Calculations with SevenNet-l3i5 in SevenNet are used to identify, among 13 crystals of space group P1 that contain phosphorus, a crystal with a lattice parameter a of 7.237 Å, within 0.070 Å. Candidates are taken one at a time.

The candidates and their known mean atomic mass are listed below.

```
candidate,mean atomic mass (u)
MgZnSi2P3N,31.6
Cd4SiGe3As4P4,69.9
Cd4Si3GeAs4P4,64.4
Cd2Ge2Bi2AsP,111.7
Ga4Sb2AsP,78.5
Ni4SbAsP2S4,51.8
Al3Ga3AsP5,43.3
Al2Ga4PN5,36.2
GaInP2N4O2,33.5
Al3Ga3PN5,32.6
Al2GaInSbP3,56.6
Mg2Zn2Si4P3N5,28.4
In10SbAs6P3,90.6
```

The choice was guided by a trend found in earlier results for crystals of space group P1 that contain phosphorus: where the mean atomic mass is higher, the lattice parameter a is mostly larger as well.

The first candidate is Mg2Zn2Si4P3N5, with a calculated lattice parameter a of 5.340 Å. This result is too low, so a crystal with a higher mean atomic mass is taken next: In10SbAs6P3, with 90.6 u. It gives 6.166 Å. The result lies below the target, so Cd2Ge2Bi2AsP, whose mean atomic mass is higher at 111.7 u, is calculated next. It yields 7.195 Å. This crystal is therefore the one sought.